## Adjusting pressure to reach a chosen lattice parameter b for VPt (Pmma)

We want the pressure that brings the lattice parameter b of VPt (Pmma) to 2.6425 Å, give or take 0.0020 Å. Calculations with mBEEF, run in VASP, are used to find it. Only 0, 2.5, 5 and 10 GPa are on offer as run settings.

We begin at 0 GPa, which gives 2.6536 Å.

2.5 GPa was chosen next because pressure usually shortens the lattice parameters and the last value was too high. It comes out at 2.6422 Å.

This meets the target of 2.6425 Å to within the tolerance, and the search ends.